For Al2GaInSb4 (Pmm2), the band gap is to be brought to 0.57 eV within 0.01 eV by choosing the pressure. Runs use PBEsol in GPAW. The available settings are 0, 1, 2, 3 and 4 GPa, and no others.

A first run is made at 0 GPa. It gives 0.48 eV. Since the first run sat at the edge of the available settings and its value was too low, the remaining settings all lie on one side. Of these, 2 GPa is tried next and gives 0.54 eV. Drawing a straight line through the last two results puts the target near 3.0 GPa. At 3 GPa, the nearest available, the value is 0.57 eV. This lies close enough to the target of 0.57 eV, and the search stops after three runs.